This section determines the strain along [110] under uniaxial stress that brings the density of ZnGa2O4 (spinel) to 6.16 g/cm³ within 0.01 g/cm³. The calculations use PBEsol in the unnamed plane-wave code. We can run the calculation only at -1.5, 0, +1.5 and +3 %.

The search opens with a run at +3 %. It yields 6.09 g/cm³. The value so far is too low. Since stretching a crystal usually lowers its density, the next run moves to +1.5 %, which gives 6.12 g/cm³.

From a linear estimate through the last two points, the target lies at about -0.5 %. At 0 %, the closest available setting, the calculation gives 6.16 g/cm³. This meets the target 6.16 g/cm³ within the tolerance and ends the search after three runs.